Our target is a transverse strain of 0.73 % for Sr2NiWO6 (I4/m), within 0.07 %, and the setting to vary is the strain along [001] under uniaxial stress. Each run is a PBEsol calculation in VASP 6.6.1. The calculations can only be run at a fixed set of settings, however: -2, -1, +1 and +2 %.

At +2 %, the starting point, the result is -0.63 %. So far the value is too low. Since a crystal that is stretched in one direction usually shrinks across it, the next setting to try is -1 %, which gives 0.36 %. Drawing a straight line through the two most recent results puts the target near -2.1 %. We run at -2 %, the closest setting on offer, and get 0.69 %. The result is within the tolerance, so the search finishes after three runs.